### Identifying which of the crystals of space group I-42d meets a set maximum zone-centre phonon frequency without LO shift

This search looked for a crystal among 13 crystals of space group I-42d whose maximum zone-centre phonon frequency without LO shift was 526.6 cm⁻¹ to within 30.0 cm⁻¹. Each candidate was calculated separately with PBE in Quantum ESPRESSO. Earlier calculations had already given mean nearest-neighbour distance for every candidate. These values are listed below.

```
candidate  mean nearest-neighbour distance (Å)
ZnSiAs2                                   2.42
MgSnN2                                    2.10
GeS2                                      2.25
LiPN2                                     1.76
MgSiN2                                    1.85
MgSiAs2                                   2.45
SiO2                                      1.63
SiS2                                      2.15
AgGaS2                                    2.38
BeSiN2                                    1.76
MgSiP2                                    2.34
MgZnO2                                    1.99
AlAgTe2                                   2.70
```

Earlier results for crystals of space group I-42d showed that those with a larger mean nearest-neighbour distance mostly had a lower maximum zone-centre phonon frequency without LO shift. This guided the choice of candidates.

1. The search began with BeSiN2, whose maximum zone-centre phonon frequency without LO shift came out as 868.6 cm⁻¹.
2. The value was too high. The search moved to a larger mean nearest-neighbour distance with SiS2 (2.15 Å), which gave 526.4 cm⁻¹.

This crystal was within the tolerance of the target, and the search ended after two runs.